Which of these 8 crystals of space group P-4m2 has a Fermi velocity of 3.794 ×10⁵ m/s, within 0.060 ×10⁵ m/s? We calculate the Fermi velocity one candidate at a time, using WC in FLEUR. Geometry relaxation was done with a different method, PBEsol, before these calculations.

Candidates and their known mean atomic mass:

\begin{tabular}{lr}
\hline
candidate & mean atomic mass (u) \\
\hline
TaSnC2 & 81 \\
BSbN2 & 40 \\
NbSnC2 & 59 \\
MoSiC2 & 37 \\
AlSbAs2 & 75 \\
WSiC2 & 59 \\
B2SbN & 39 \\
TiVC2 & 31 \\
\hline
\end{tabular}

Guide for the choice: among crystals of space group P-4m2, a higher mean atomic mass has mostly come with a higher Fermi velocity in earlier results.

We start with AlSbAs2. Result: 5.459 ×10⁵ m/s. Above target. Next candidate: BSbN2, whose mean atomic mass is lower at 40 u. Result: 3.887 ×10⁵ m/s. Too high. Next is a crystal with a lower mean atomic mass: B2SbN, at 39 u. It gives 6.357 ×10⁵ m/s. B2SbN breaks the rule of thumb. Its result is further from the target, so the mean atomic mass alone is not enough. The search continues. Since the value exceeds the target, TiVC2 follows, with a lower mean atomic mass (31 u) and a result of 3.796 ×10⁵ m/s. This crystal fits the target 3.794 ×10⁵ m/s. The search ends here, after four runs.